Question: which of these 11 crystals of space group I-42m reaches a formation energy of -1.3202 eV/atom, within 0.1000 eV/atom? I answer it by calculating candidates one by one with PBEsol in Quantum ESPRESSO 7.5.

I start from the volumes per atom found in earlier calculations, listed here for each candidate.

| candidate | volume per atom (Å³) |
|---|---|
| Li2AgPSe4 | 22.6 |
| LaAl2BiO6 | 10.7 |
| NaLaTi2O6 | 11.4 |
| LiLaTi2O6 | 11.1 |
| Au3AsS4 | 21.7 |
| La4FeCo3Si4 | 19.1 |
| Na3NbO8 | 12.4 |
| Na2SrSiS4 | 23.0 |
| CdCu2GeTe4 | 28.1 |
| Cu2HgGeS4 | 19.5 |
| CoCu2PbSe4 | 22.4 |

In earlier results for crystals of space group I-42m, the formation energy is mostly higher when the volume per atom is larger. This tells me which candidate to try. My first choice is CoCu2PbSe4, which gives -0.1521 eV/atom. To bring the value down I need a smaller volume per atom, so I calculate La4FeCo3Si4 (19.1 Å³) and find -0.6969 eV/atom. The result is above the target. Next I try NaLaTi2O6, whose volume per atom is smaller (11.4 Å³), and obtain -3.1309 eV/atom. Too low. I move to a larger volume per atom and choose Na3NbO8 (12.4 Å³), which gives -1.3878 eV/atom. That matches the target of -1.3202 eV/atom within the tolerance, so I stop here.